## Search over shear strain between [11-20] and [1-100] for a prescribed mean nearest-neighbour distance in Y2CN2O2 (P-3m1)

The aim is to find the shear strain between [11-20] and [1-100] at which the mean nearest-neighbour distance of Y2CN2O2 (P-3m1) equals 1.8096 Å to within 0.0006 Å. Calculations were performed with SevenNet-l3i5 in SevenNet 0.13.0. Calculations are available only at 0, +2.25, +4.5 and +6.75 %.

The search starts at 0 %, with a result of 1.8132 Å. A value that is too high at the very end of the range leaves only the settings on one side to be tried, and the search accordingly moved to +4.5 %, where the result was 1.8055 Å. The last two results, connected by a straight line, meet the target at about +2.1 %. At +2.25 %, the closest available setting, the result is 1.8093 Å. The deviation from the target of 1.8096 Å is within the tolerance, and the search ends after three runs.